Out of 11 crystals that contain boron, we wanted the one whose basal-plane lattice thermal conductivity at 300 K is 108 W/(m K), give or take 8 W/(m K). Each candidate was calculated in turn with PET-MAD-S 1.6, using UPET. We already have the transverse speed of sound of each candidate from previous calculations. They are:

\begin{tabular}{lrr}
\hline
candidate & structure & transverse speed of sound (km/s) \\
\hline
InBN2 & P-4m2 & 3.960 \\
B3SbAsP & P3m1 & 4.678 \\
BN & wurtzite & 10.367 \\
ScBSe3 & R-3c & 2.737 \\
ScBS3 & R-3c & 3.735 \\
GaB2P3 & I-4m2 & 5.396 \\
Al3B2As3P2 & R3m & 4.123 \\
B5SbAsP3 & R3m & 5.473 \\
Al2BSbP2 & P3m1 & 3.894 \\
AgBO2 & I-42d & 3.554 \\
GaBP2 & P-4m2 & 4.738 \\
\hline
\end{tabular}

For crystals that contain boron, earlier results suggest a trend: the transverse speed of sound and the basal-plane lattice thermal conductivity at 300 K tend to rise together, so those with a higher transverse speed of sound mostly have a higher basal-plane lattice thermal conductivity at 300 K. This guides which one to pick.

1. Starting with InBN2, the calculated basal-plane lattice thermal conductivity at 300 K is 32 W/(m K).
2. The value is too low. Going to a higher transverse speed of sound leads to GaBP2 at 4.738 km/s, which gives 108 W/(m K).

That does it: GaBP2 gives 108 W/(m K), within range of 108 W/(m K), after two runs in total.